We want the biaxial strain in the (100) plane at which ZrTiPb2O6 (Pmm2) has a minimum direct gap of 2.56 eV. A tolerance of 0.01 eV is allowed. The runs use PBE in VASP. Only -2.25, -1.5, -0.75 and 0 % can be used as settings.

We start at 0 %. The result is 2.64 eV. The first run used the setting at one end of the range, and its value came out too high. Only settings on one side remain, so −0.75 % is next. It gives 2.60 eV. A straight line through the last two runs reaches the target at about −1.50 %. The nearest available setting is −1.5 %. It gives 2.55 eV. This meets the target of 2.56 eV. The search took three runs.